This part looks for a crystal among 9 crystals that contain silicon whose minimum direct gap is 4.857 eV, with a tolerance of 0.200 eV. Candidates are calculated one after the other with revTPSS, using VASP. Before these calculations, the crystal structures were relaxed with LDA, which is another method. Before the search starts, the mean atomic mass of each candidate is known. The values are given below.

```
candidate  structure  mean atomic mass (u)
Fe4Si3Ge          R3                    48
Si3GeO8         P3m1                    24
SiSn            R-3m                    73
Zr2SiN4           Pm                    38
Hf3Si3N8          R3                    52
Si3SnO8         P3m1                    28
Mg2SiGeN4       P2_1                    26
Ge2SiN4           Pm                    33
SiGeSn2N4     Pmc2_1                    49
```

Earlier results for crystals that contain silicon show that those with a higher mean atomic mass mostly have a lower value of the minimum direct gap. This was used to guide the choice of candidates. The first calculation is for SiSn and gives 0.573 eV. The result lies below the target, so Zr2SiN4 is tried next, as its mean atomic mass is lower (38 u). It gives 2.166 eV. The value is too low. The next choice is therefore Mg2SiGeN4, which has a lower mean atomic mass of 26 u, and its result is 3.745 eV. This is too low, so the next candidate has a lower mean atomic mass: Si3GeO8, with 24 u. It gives 5.194 eV. At this point the search has to end. The results so far, read together with the rule we followed, point to a mean atomic mass somewhere between 24 u and 26 u, but there is no candidate left to try in that interval. Of the four runs, the one for Si3GeO8 came nearest, giving 5.194 eV.